Screening crystals of space group P6_3mc for a wanted formation energy

The task is to pick, from 9 crystals of space group P6_3mc, a crystal whose formation energy is −0.26 eV/atom, within 0.06 eV/atom. The formation energy is computed with LDA in CP2K, one candidate after another.

For each candidate we already have the volume per atom from earlier calculations:

```
candidate  volume per atom (Å³)
KZnSb                    32.873
ZrS2                     21.282
CaHgSO                   18.954
GaInSeS                  24.440
YAlCO                    12.807
KSnP                     27.576
YInCO                    14.987
HgZnTe2                  30.513
Cd4HgSe5                 27.679
```

For crystals of space group P6_3mc, earlier results show that those with a larger volume per atom mostly have a higher formation energy. That helps decide which candidate to try next. I started with Cd4HgSe5, whose formation energy comes out as −0.46 eV/atom. That falls short, so the next candidate is HgZnTe2, with a larger volume per atom of 30.513 Å³. Its result is −0.26 eV/atom. With this result the crystal counts as a match for −0.26 eV/atom, and no further candidates need to be checked.